This search goes through 9 crystals that contain zinc to find one with an elastic constant C44 of 48 GPa, within 3 GPa. Candidates are calculated one by one with PBEsol, using VASP.

Earlier calculations give the volume per atom of each candidate, as listed below.

| candidate | structure | volume per atom (Å³) |
|---|---|---|
| ZnCo | CsCl type | 11.4 |
| Zn2Cd2TeS3 | R3m | 23.9 |
| ZnAg | Fd-3m | 15.4 |
| ZnSe | zinc blende | 22.4 |
| Mg2ZnCdO4 | R-3m | 10.3 |
| MgZn2HgS4 | P3m1 | 21.5 |
| ZnCu | CsCl type | 12.4 |
| YZnPb | half-Heusler | 24.4 |
| Zn2CdSe2S | I-4m2 | 23.1 |

To decide which candidate to try, we use what is known about crystals that contain zinc. Earlier results show that those with a larger volume per atom mostly have a lower elastic constant C44. The first calculation is for YZnPb and gives 12 GPa. To raise the result, we choose a smaller volume per atom. The candidate MgZn2HgS4 (21.5 Å³) gives 17 GPa. This is too low, so the next candidate should have a smaller volume per atom. We take ZnAg, whose volume per atom is 15.4 Å³. It gives 49 GPa. The value is within the tolerance. This crystal is therefore the one sought, and the search ends after three runs.